**Screening of crystals of space group C222 for a target effective hole mass**

An effective hole mass of 0.07 mₑ, within 0.01 mₑ, is sought among 8 crystals of space group C222. For this purpose, the candidates are calculated individually with CP2K 2026.2 at the LDA level.

Values of band gap from earlier calculations are given below for all candidates.

\begin{tabular}{lr}
\hline
candidate & band gap (eV) \\
\hline
Al5InP6 & 1.50 \\
Al4Ga2As4PN & 0.39 \\
Al6SbAs4P & 1.19 \\
Al5InAs6 & 1.49 \\
In6AsP5 & 0.35 \\
AlGaIn4As2P4 & 0.61 \\
Al6AsP5 & 1.37 \\
Ga6AsP5 & 1.37 \\
\hline
\end{tabular}

Candidates were chosen with reference to earlier results for crystals of space group C222, which show that a larger band gap mostly goes with a larger effective hole mass.

Starting with Al5InP6, a value of 0.36 mₑ is obtained. As the value exceeds the target, a candidate with a smaller band gap is chosen, namely In6AsP5 (0.35 eV), which yields 0.07 mₑ. This crystal is thus the one sought, and no further candidates were calculated. In total, two runs were made.